Candidate by candidate, HSE06 calculations in the unnamed plane-wave code test 9 films with (010) faces that contain sulfur for an electron affinity within 0.04 eV of 4.07 eV. Each candidate's band gap comes from earlier calculations and appears in the table below.

| candidate | crystal structure | film | band gap (eV) |
|---|---|---|---|
| SrS3(010) | Aea2 | 12.1 Å | 2.25 |
| YS2(010) | C2/m | 4.3 Å | 3.06 |
| Sc2TeS2(010) | Immm | 7.6 Å | 2.01 |
| Ba2SrS3(010) | Immm | 9.3 Å | 3.22 |
| Ag2GeTeS2(010) | Imm2 | 5.9 Å | 1.24 |
| Pb7Se2S5(010) | C2/m | 8.5 Å | 1.08 |
| ZnCd2Hg2S5(010) | Cm | 6.1 Å | 2.35 |
| MgHgS2(010) | Cm | 8.2 Å | 2.76 |
| Mg2CdSeS2(010) | Cmc2_1 | 7.1 Å | 3.50 |

For films with (010) faces that contain sulfur, earlier results link the two properties in opposite directions: where the band gap is larger, the electron affinity is mostly smaller. That pattern steers the search.

The search starts with Ag2GeTeS2(010). Its electron affinity is 4.30 eV. To bring the value down, we try SrS3(010), with a band gap of 2.25 eV, which is larger. It returns 3.23 eV. The result falls short. The next candidate, Sc2TeS2(010), has a smaller band gap of 2.01 eV and yields 3.81 eV. For a crystal that meets the target of 4.07 eV, the results and the search rule call for a band gap from 1.24 eV to 2.01 eV. That is where the search stops, because no untried candidate falls in the range. The closest value so far, 4.30 eV, belongs to Ag2GeTeS2(010).